# Control of minimum direct gap in Bi3SbPClO4 (Cm) by biaxial strain in the (001) plane

Problem: determine the biaxial strain in the (001) plane that gives Bi3SbPClO4 (Cm) a minimum direct gap of 1.07 eV ± 0.01 eV. Method: PBE+D3, as run in VASP 6.6.1. The crystal structures were relaxed beforehand with PBE. For this question, the available settings are -1.2, 0, +1.2 and +2.4 % only.

The search starts at 0 %. The result there is 1.02 eV. The target is higher than this. A second run, at −1.2 %, is needed to see in which direction to proceed, and it gives 0.97 eV. The last two results, joined by a straight line, meet the target at about +1.2 %. At +1.2 %, the available setting closest to this, the result is 1.07 eV. The target is reached within the tolerance after three runs, and the search ends here.